For SiGe (zinc blende), the biaxial strain in the (110) plane giving a volume per atom of 21.020 Å³ within 0.050 Å³ is sought through Tersoff calculations in LAMMPS. The accessible settings are limited to -1.6, -0.8, 0, +0.8 and +1.6 %.

Starting from 0 %, the result is 21.272 Å³.
Physical reasoning sets the next step: stretching a crystal usually gives it more volume. As the value is too high, the search continues at -1.6 % and obtains 20.772 Å³.
Linear estimation from the last two points suggests about -0.81 %, so -0.8 % is run next, yielding 21.021 Å³.
Agreement with the target of 21.020 Å³ is within the tolerance, which concludes the search after three runs.

The complete sequence of calculations is summarized in the following table, in order of execution.

| strain (%) | volume per atom (Å³) |
|---|---|
| 0 | 21.272 |
| -1.6 | 20.772 |
| -0.8 | 21.021 |